This section searches 13 crystals of four elements for a bulk modulus of 256.26 GPa within 7.00 GPa, calculating one candidate at a time with PET-MAD-S 1.6 in UPET. Values of the mean nearest-neighbour distance are available for every candidate from prior calculations. They are given in the table.

```json
[
  {"candidate": "ZrMoSi3Ge", "structure": "Amm2", "mean nearest-neighbour distance (Å)": 2.67},
  {"candidate": "MgCd2HgSe4", "structure": "I-42m", "mean nearest-neighbour distance (Å)": 2.61},
  {"candidate": "MgCd3Se2S2", "structure": "Cm", "mean nearest-neighbour distance (Å)": 2.53},
  {"candidate": "Ca4ScNbSe8", "structure": "C2/m", "mean nearest-neighbour distance (Å)": 2.68},
  {"candidate": "WMoS3O", "structure": "Amm2", "mean nearest-neighbour distance (Å)": 2.20},
  {"candidate": "Si4Ge5Sn2C", "structure": "Cm", "mean nearest-neighbour distance (Å)": 2.31},
  {"candidate": "Be2Cd2Te3Se", "structure": "R3m", "mean nearest-neighbour distance (Å)": 2.47},
  {"candidate": "TiTa2MoSi8", "structure": "Pmm2", "mean nearest-neighbour distance (Å)": 2.50},
  {"candidate": "WSi2GeO8", "structure": "C2/m", "mean nearest-neighbour distance (Å)": 1.82},
  {"candidate": "Ga4B2Sb5P", "structure": "P1", "mean nearest-neighbour distance (Å)": 2.32},
  {"candidate": "ZrHfNbN3", "structure": "Imm2", "mean nearest-neighbour distance (Å)": 2.24},
  {"candidate": "Al3GaPN3", "structure": "Cm", "mean nearest-neighbour distance (Å)": 1.96},
  {"candidate": "Al2GaSb2P", "structure": "Imm2", "mean nearest-neighbour distance (Å)": 2.48}
]
```

Among crystals of four elements, a larger mean nearest-neighbour distance has mostly gone with a lower bulk modulus in earlier results, and the choice is made accordingly.

MgCd2HgSe4 is calculated first and gives 47.44 GPa. The result falls short of the target. The next candidate is therefore WSi2GeO8, whose mean nearest-neighbour distance is smaller at 1.82 Å. Its result is 257.34 GPa. The crystal sought has thereby been found, after two runs in total.